### Biaxial strain in the (100) plane and the in-plane stress of YTaO4 (P2/c)

The target was an in-plane stress of −4.2 GPa, within 0.9 GPa, for YTaO4 (P2/c), to be reached by choosing the biaxial strain in the (100) plane. The calculations were done with LDA in SIESTA 5.4.2. No runs were possible at settings other than -3, -1.5, +1.5 and +3 %.

The starting point was +1.5 %, where the value came out as 4.2 GPa.

The last value was too high. The next setting, −3 %, was taken from the side indicated by the fact that more stretching needs more tensile stress, and the run gave −9.7 GPa.

A linear estimate from the last two runs put the target at about −1.2 %, so the next run was at −1.5 %, the closest setting available. It gave −4.7 GPa.

With −4.7 GPa at −1.5 %, the target was met and the search stopped after three runs.